Our task is to locate the pressure that brings the minimum direct gap of CdS (wurtzite) to 2.32 eV, within 0.01 eV, by means of HSE06@PBE calculations in GPAW. All structures entered the calculations in the form obtained from an earlier relaxation with PBEsol. The search is restricted to the settings at which runs can be performed, namely 0, 2, 4 and 6 GPa.

We begin at 4 GPa, which yields 2.26 eV.

The value falls short of the target, but one run does not tell us which way to proceed. We therefore try 2 GPa, which gives 2.19 eV.

A linear estimate from the last two results places the target near 5.7 GPa. We therefore run at 6 GPa, the nearest setting available, and obtain 2.32 eV.

This lies within the tolerance of the target, and the search ends here after three runs.